Among 8 films with (110) faces that contain nickel, we seek a density of states near the Fermi level of 1.04 states/eV per atom, allowing a deviation of 0.03 states/eV per atom. Calculations with AM05 in SIESTA 5.4.2 proceed one candidate at a time.

Earlier calculations give the mean nearest-neighbour distance of each candidate, as the following table lists.

| candidate | crystal structure | film | mean nearest-neighbour distance (Å) |
|---|---|---|---|
| MnCoNiPd(110) | Pmm2 | 8.6 Å | 2.4305 |
| VNi2SiGe2(110) | – | 8 Å, V at the surface | 2.3381 |
| FeNi2SiGe2(110) | – | 8 Å, Fe at the surface | 2.3256 |
| TiNi2SiGe2(110) | – | 8 Å, Ti at the surface | 2.3361 |
| NiRu(110) | P4/mmm | 10.9 Å | 2.5004 |
| NiSi(110) | P2_13 | 9.6 Å | 2.2999 |
| FeNi(110) | P4/mmm | 3.5 Å | 2.3850 |
| NiSiGe(110) | – | 8 Å, Si at the surface | 2.3563 |

The choice of candidates draws on earlier results for films with (110) faces that contain nickel: within this group, a higher density of states near the Fermi level mostly accompanies a larger mean nearest-neighbour distance. A first calculation, for VNi2SiGe2(110), returns 0.60 states/eV per atom. We are below the target and move to FeNi(110), whose mean nearest-neighbour distance of 2.3850 Å is larger. This gives 1.04 states/eV per atom. The crystal therefore satisfies the condition, and the search stops here.